The exercise asked which of 14 crystals that contain scandium had a bulk modulus of 91.2 GPa, within 5.0 GPa. The bulk modulus was calculated with PBEsol in the unnamed code, one candidate at a time.

The table below lists the formation energy of each candidate, taken from earlier calculations.

| candidate | structure | formation energy (eV/atom) |
|---|---|---|
| ScAlIn2O6 | C2/m | -2.394 |
| ScIn3C3 | P6_3/mmc | 0.525 |
| Y2ScAlO6 | C2/m | -3.473 |
| ScWO4 | Cmmm | -2.694 |
| Sc2ZrN3 | P-3m1 | -2.067 |
| ScTl3C3 | P6_3/mmc | 1.029 |
| ScGa3C3 | P6_3/mmc | 0.048 |
| La2ScInO6 | P2_1/c | -3.087 |
| LiScRhSb | F-43m | -0.892 |
| Sc4AlInN6 | Cmmm | -1.479 |
| Sc2AlGaN4 | I-4 | -1.290 |
| Lu2ScAlO6 | C2/m | -3.411 |
| La2ScAlO6 | C2/m | -3.487 |
| Sc3O | P6_322 | -1.520 |

Earlier data on crystals that contain scandium showed a higher formation energy mostly paired with a lower bulk modulus. The next candidate was chosen with this in mind.

We began with Y2ScAlO6 and obtained 181.0 GPa. The last value exceeded the target, so ScGa3C3, with its higher formation energy of 0.048 eV/atom, was calculated next, giving 164.5 GPa. Since the last result was too high, a candidate with a higher formation energy was taken. For ScTl3C3 (1.029 eV/atom), 92.9 GPa was obtained. The result was within the tolerance of the target, which identified this crystal as the one sought.